For HfO2 (rutile), the share of O replaced by N is sought that brings the lattice parameter a to 4.876 Å, within 0.002 Å, using MACE-MPA-0 calculations in MACE. Only the settings 0, 6.25, 12.5 and 25 % can be computed.

The search starts at 25 %, which gives 4.911 Å. The opening run, at an extreme setting, gave too high a value. That leaves settings on a single side. Next is 12.5 %, with a result of 4.886 Å. The linear estimate from the last two runs is about 7.5 %. The closest setting available is 6.25 %, which gives 4.875 Å. The value falls within the tolerance, and no further runs are needed.

The runs, in the order performed, are as follows.

| share replaced (%) | a (Å) |
|---|---|
| 25 | 4.911 |
| 12.5 | 4.886 |
| 6.25 | 4.875 |